Tuning the minimum direct gap of K2SnBiAsS6 (P3) by biaxial strain in the (0001) plane

The question here is at which biaxial strain in the (0001) plane the minimum direct gap of K2SnBiAsS6 (P3) comes within 0.01 eV of 2.08 eV. I answered it with HSE06@PBE calculations in GPAW. For the structures I relied on a prior relaxation with r2SCAN. I can only run the calculation at the following settings: 0, +1, +2 and +3 %.

My first run was at +1 %, and the result is 2.17 eV.

Too high, but from one run alone I could not tell which way to move. A second run at +3 % gives 1.98 eV.

Drawing a straight line through the last two points puts the target at about +1.9 %. At +2 %, the closest available setting, the result is 2.08 eV.

This is within the tolerance, so I ended the search here.